SrSnBi2 (I4/mmm): density controlled by strain along [110] under uniaxial stress

Which strain along [110] under uniaxial stress gives SrSnBi2 (I4/mmm) a density of 8.612 g/cm³, to within 0.005 g/cm³? PBEsol runs in VASP settle this. Only the settings -1.6, -0.8, 0, +0.8 and +1.6 % are available for runs.

The search starts at 0 %, which gives 8.573 g/cm³. -1.6 % is chosen next, because the value is too low and stretching a crystal usually lowers its density. It gives 8.622 g/cm³. With the target between the results at -1.6 % and 0 %, the next setting is -0.8 %, giving 8.596 g/cm³. Neither -1.6 % nor -0.8 %, which are neighbours, gives a result within the tolerance of the target, although 8.612 g/cm³ lies between their results. The best is -1.6 % at 8.622 g/cm³. Interpolating linearly gives about -1.29 % for the target.